**Finding the pressure that gives HfB2 (P6/mmm) the shear modulus we want**

The question here is simple: which pressure gives HfB2 (P6/mmm) a shear modulus of 261.77 GPa, to within 1.00 GPa? We answer it step by step with PBEsol calculations in VASP 6.6.1. Only the following settings are available for the runs: 0, 2.5, 5 and 10 GPa.

Starting at 0 GPa, we obtain 256.12 GPa.
Our first run sat at one end of the range of settings, and the value it gave was too low. The only way forward is towards the other end, so we try 2.5 GPa next and obtain 262.28 GPa.
This is within the tolerance, so the search ends here.